Which of these 10 crystals of space group C2/c has a maximum zone-centre phonon frequency without LO shift of 238.3 cm⁻¹, within 10.0 cm⁻¹? To answer that, the candidates were calculated one at a time with MACE-MPA-0 in MACE.

What we did know from the start is the mean atomic mass of each crystal:

```json
[
  {"candidate": "Cu2GeO2", "mean atomic mass (u)": 46.3},
  {"candidate": "NiP2", "mean atomic mass (u)": 40.2},
  {"candidate": "LiBiO3", "mean atomic mass (u)": 52.8},
  {"candidate": "NiPd3", "mean atomic mass (u)": 94.5},
  {"candidate": "PdP2", "mean atomic mass (u)": 56.1},
  {"candidate": "Cs4SnO4", "mean atomic mass (u)": 79.4},
  {"candidate": "Co2Ir", "mean atomic mass (u)": 103.4},
  {"candidate": "Fe2Pd", "mean atomic mass (u)": 72.7},
  {"candidate": "Fe4B3", "mean atomic mass (u)": 36.5},
  {"candidate": "PtP2", "mean atomic mass (u)": 85.7}
]
```

A helpful pattern from earlier work on crystals of space group C2/c is that those with a higher mean atomic mass mostly have a lower maximum zone-centre phonon frequency without LO shift. We can use that to decide which candidate to try. For the first run I took PtP2, and the result is 460.8 cm⁻¹. This is more than the target, which points toward a higher mean atomic mass. Co2Ir, with 103.4 u, gives 237.9 cm⁻¹. This is close enough to the target of 238.3 cm⁻¹, so the search ends here, after two runs.